### Searching over biaxial strain in the (001) plane for a target volume per atom in SiO2 (C2)

Using PBEsol in GPAW, I searched for the biaxial strain in the (001) plane that brings the volume per atom of SiO2 (C2) to 17.6 Å³, within 0.1 Å³. Runs can be done at -1.5, 0, +1.5 and +3 % and at no other setting.

My first run was at -1.5 %. It gave 17.1 Å³.

At this point the result was too low. It is known that stretching a crystal usually gives it more volume, and that told me which side to search on. The next setting was +1.5 %, with a result of 17.6 Å³. Since this lies within the tolerance, no further runs were needed. The search took two runs in total.